The biaxial strain in the (0001) plane at which the volume per atom of Li2TaNbO6 (R3) reaches 11.28 Å³, within 0.02 Å³, is determined from calculations with PET-OMat-S in UPET 0.3.1. Runs can be carried out at 0, +0.75, +1.5 and +2.25 % and at no other settings.

The search is started at +1.5 %, which yields 11.17 Å³. The last value was found to be too low. This points to the side of +2.25 %, because stretching a crystal usually gives it more volume, and a value of 11.29 Å³ was obtained with that setting. This result meets the target within the tolerance. The search was accordingly concluded, two runs having been made in all.